CuAgS (Cmcm): finding the right pressure for a target change in volume per atom

Take CuAgS (Cmcm). Which pressure gives it a change in volume per atom of -19.9 %, to within 0.8 %? We'll find out by running PBEsol in Quantum ESPRESSO. Runs are possible at 5, 10, 15 and 20 GPa. That's the full list.

We start at 15 GPa. That gives -22.8 %.

The value is too low. To see which way it moves, we need a second run. At 5 GPa it's -10.4 %.

Between 5 GPa and 15 GPa the value crosses the target. So 10 GPa is next. It comes out at -19.5 %.

That is inside the tolerance. We end the search after three runs.